# Elastic constant C12 of Mo (bcc) as a function of pressure

The search determines the pressure at which the elastic constant C12 of Mo (bcc) reaches 199.51 GPa to within 1.00 GPa, using PBEsol calculations in Quantum ESPRESSO. Values exist only at 0, 2.5, 5 and 7.5 GPa, with no intermediate settings.

At 0 GPa the result is 174.84 GPa. Since the result at the extreme setting was already too low, the search continues on the one remaining side with 5 GPa, which gives 191.07 GPa. A straight line through the last two runs reaches the target at about 7.6 GPa, and the nearest available setting, 7.5 GPa, gives 199.13 GPa. This meets the target within the tolerance and concludes the search.